# A crystal of specified minimum direct gap from crystals of three elements

The 13 crystals of three elements are searched for a minimum direct gap of 1.684 eV, within 0.090 eV, by calculating one candidate at a time with LDA in SIESTA 5.4.2. For each candidate, the mean nearest-neighbour distance from earlier calculations is as follows.

\begin{tabular}{lrr}
\hline
candidate & structure & mean nearest-neighbour distance (Å) \\
\hline
HfTi3O8 & C2/m & 1.9444 \\
Al4Se3S & P3m1 & 2.4122 \\
Al2GaP3 & P3m1 & 2.3543 \\
TiSi2O6 & C222 & 1.6344 \\
Al2GaSb3 & Imm2 & 2.6433 \\
ZrHfS4 & P-4m2 & 2.5125 \\
Sr2ZnN2 & I4/mmm & 2.0927 \\
NbCu3S4 & P-43m & 2.3128 \\
NaNbO3 & R3m & 2.0295 \\
Ca4As2O & I4/mmm & 2.5164 \\
CaTiO3 & cubic perovskite & 2.0629 \\
GaAlAs2 & R3m & 2.4477 \\
TaNbO5 & Pm & 1.9162 \\
\hline
\end{tabular}

The choice is guided by earlier results for crystals of three elements: where the mean nearest-neighbour distance is larger, the minimum direct gap is mostly smaller. Starting with TiSi2O6 gives 4.373 eV. Since the value is too high, the search moves to a larger mean nearest-neighbour distance: GaAlAs2 (2.4477 Å), giving 0.880 eV. A straight line through the last two results puts the target at a mean nearest-neighbour distance of about 2.2605 Å. Of those left, NbCu3S4 comes nearest (2.3128 Å) and gives 2.131 eV. By a straight line through the last two results, the target lies at a mean nearest-neighbour distance of about 2.3610 Å. Al2GaP3 (2.3543 Å) is nearest and yields 1.685 eV. The result is within the tolerance, and this crystal is the one sought.